This search looks among 11 crystals that contain sodium for a shear modulus of 8 GPa, within 1 GPa, calculating one candidate at a time with LDA in VASP 6.6.1. Each candidate's formation energy, known from earlier calculations, is given in the following table.

```
candidate                  formation energy (eV/atom)
Na2S (antifluorite)                           −1.1578
NaAsF4 (R-3m)                                 −2.4195
NaMoS3 (cubic perovskite)                     −0.5903
NaLaTi2O6 (Pmm2)                              −3.4558
Na5Li3Te4 (P-43m)                             −0.9383
Na4Ag4TeSe2S (I4mm)                           −0.5847
NaCdP (P6_3mc)                                −0.2509
Na2Zn3Te4 (P-43m)                             −0.4025
KNaTe (P4/nmm)                                −1.0170
Na2MgZn (P6_3/mmc)                             0.0954
NaLi2As (Heusler)                             −0.6518
```

Among crystals that contain sodium, a higher formation energy has mostly gone with a lower shear modulus in earlier results. The search uses this as a guide.

The search begins with NaCdP, which gives 18 GPa. Na2MgZn follows, as its formation energy of 0.0954 eV/atom is higher and the last result was too high. The result is 8 GPa. After two runs, the search ends with Na2MgZn, whose result of 8 GPa meets the target of 8 GPa.